To find out which biaxial strain in the (001) plane brought the strain normal to the plane of Ge2CO6 (C2) to −0.630 % (within 0.100 %), I did a series of calculations in Quantum ESPRESSO with PBEsol. The calculations could only be run at -1.6, -0.8, +0.8 and +1.6 %.

Starting at −1.6 %, I got 1.337 %.

The result so far was too high, and a crystal that is stretched in a plane usually gets thinner across it. That pointed to −0.8 % as the next setting, which gave 0.666 %.

From a linear estimate based on the last two runs, the target lay at about +0.75 %. I used +0.8 %, the nearest setting available, and got −0.635 %.

Since that was close enough to −0.630 %, no further runs were needed.

Here are all the runs described above, in the order I ran them:

| strain (%) | normal strain (%) |
|---|---|
| −1.6 | 1.337 |
| −0.8 | 0.666 |
| 0.8 | −0.635 |